At which strain along [0001] under uniaxial stress does the density of MnCo (WC type) reach 9.33 g/cm³, within 0.02 g/cm³? This is determined here through r2SCAN calculations in VASP. The admissible settings are limited to -3, -1.5, 0, +1.5 and +3 %.

The search begins at 0 %, which gives 9.36 g/cm³. At this stage the result is too high. It is known that stretching a crystal usually lowers its density. The search therefore moves to +3 %, where the value is 9.20 g/cm³.

As 0 % and +3 % bracket the target, the search continues at +1.5 %, which lies between them. The value there is 9.28 g/cm³. The results for the adjacent settings 0 % and +1.5 % enclose the target of 9.33 g/cm³, yet both lie outside the tolerance. The search thus ends without a match. The better of the two is 0 %, at 9.36 g/cm³. Linear interpolation between the results indicates a crossing at about +0.6 %.